For InSe (P-6m2), we want the strain along [11-20] under uniaxial stress that gives a band gap of 0.76 eV within 0.01 eV. Calculations with r2SCAN+rVV10 in the unnamed plane-wave code settle this. Only the settings 0, +0.5, +1 and +1.5 % are available for runs.

The search begins with a run at +1 %, which gives 0.73 eV.
The result lies too low. A single run shows no direction, so we add one at +1.5 %, giving 0.69 eV.
A linear estimate from the last two runs puts the target near +0.62 %. We run at +0.5 %, the closest setting available, and get 0.76 eV.
That meets the target: at +0.5 %, the result is 0.76 eV, after three runs in all.

For reference, here are all the runs in the order they were carried out.

```
strain (%)  band gap (eV)
1                    0.73
1.5                  0.69
0.5                  0.76
```